Target: a minimum direct gap of 2.63 eV (tolerance 0.01 eV) for Sr2HfTiO6 (P4/mmm), adjusted through the strain along [001] under uniaxial stress. Method: PBE, CP2K 2026.2. The structures used in these calculations had previously been relaxed with PBEsol. Within this data set, the setting takes the values -1.2, 0, +1.2 and +2.4 % only.

The initial calculation at 0 % yields 2.60 eV.

Since the result falls short of the target and one run does not indicate the direction, a second calculation was made at +1.2 %. It yields 2.55 eV.

The last two results, connected by a straight line, meet the target at about −0.7 %. At −1.2 %, the closest available setting, the result is 2.63 eV.

This value lies within the tolerance of the target, and the search stops here.